Among 11 crystals that contain cobalt, a crystal with a transverse speed of sound of 2.913 km/s, within 0.040 km/s, was sought. Candidates were calculated one after another using PET-OMat-S in UPET. Earlier calculations had already given volume per atom for every candidate. These values are listed below.

| candidate | structure | volume per atom (Å³) |
|---|---|---|
| CoNi2Pd | R3m | 12.11 |
| CoNi | P4/mmm | 10.82 |
| Co3NiSi3Ge | R3 | 11.37 |
| MnCoNi2Pd2Pt2 | Pmmm | 13.64 |
| CoIrSiGe | P2_1 | 13.30 |
| CoRu3Si3Ge | Pm | 13.56 |
| Ti3Co4Ag | R-3m | 13.19 |
| CoPdSiGe | Pm | 14.04 |
| Al2CoCu | Pmc2_1 | 12.72 |
| CoNi2PtGe4 | Pm | 14.37 |
| Co2Rh | C2/m | 12.07 |

Among crystals that contain cobalt, a larger volume per atom had mostly gone with a lower transverse speed of sound in earlier results, and the choice was guided by this.

Starting with CoIrSiGe, the result was 2.256 km/s. Since the last result fell short of the target, Co3NiSi3Ge was tried next, as its volume per atom of 11.37 Å³ was smaller. It gave 3.538 km/s. A straight line through the last two results gave about 12.31 Å³ for the volume per atom at the target. The candidate left closest to this was CoNi2Pd, at 12.11 Å³, and it gave 2.939 km/s. The tolerance was met with this crystal, and the search ended.